The question is which of 8 crystals that contain copper has an elastic constant C12 of 143.75 GPa, within 4.00 GPa. The elastic constant C12 was calculated for one candidate at a time, with PET-OMAD-S+D3(BJ) in UPET 0.3.1.

For each candidate, the volume per atom from earlier calculations is as follows.

```
candidate	volume per atom (Å³)
AlCuSi2N4 (I-4)	9.6
Cu2O (Pn-3m)	12.2
InCuTe2 (I-42d)	28.6
Cu2S (Pn-3m)	18.7
CuBr (zinc blende)	21.0
Cu2Se (Pn-3m)	21.9
CuCl (zinc blende)	17.9
InCd2CuSe4 (I-42m)	25.2
```

Among crystals that contain copper, a larger volume per atom has generally gone together with a lower elastic constant C12 in earlier results. The selection here is guided accordingly.

The calculation for CuBr, the first candidate, gives 58.34 GPa.

Since the result is below the target, I chose a crystal with a smaller volume per atom, namely AlCuSi2N4 (9.6 Å³), which gave 193.48 GPa.

A linear estimate from the last two points places the target near a volume per atom of 13.8 Å³. The closest remaining candidate is Cu2O, at 12.2 Å³, which yielded 141.64 GPa.

This crystal is accordingly the one that was being looked for, and no further candidates need to be examined.